## Finding the biaxial strain in the (001) plane at which AlInAsP (Pmm2) reaches a given mean nearest-neighbour distance

Using MACE 0.3.16 and MACE-MPA-0, we sought the biaxial strain in the (001) plane at which the mean nearest-neighbour distance of AlInAsP (Pmm2) comes to 2.4580 Å, with a tolerance of 0.0010 Å. The calculations are limited to -1.5, -0.75, 0, +0.75 and +1.5 %.

A first calculation at 0 % yields 2.4684 Å. -1.5 % is run next, because the value is too high and stretching a crystal usually moves its atoms apart. It gives 2.4586 Å. That is within tolerance, so no further run is needed. The search took two runs.